## Finding the biaxial strain in its plane that gives HfSn3Se6S2 (single layer) a chosen ionisation energy

Let me now determine at which biaxial strain in its plane the ionisation energy of HfSn3Se6S2 (single layer) equals 6.214 eV to within 0.010 eV. I calculate it with PBEsol, running GPAW. The runs I have available cover -1.5, -0.75, 0, +0.75 and +1.5 % and nothing in between.

At 0 % I obtain 6.072 eV. This falls short of the target. To see which way the value moves, I add a run at +1.5 % and get 6.209 eV. That is within the tolerance, so I stop here.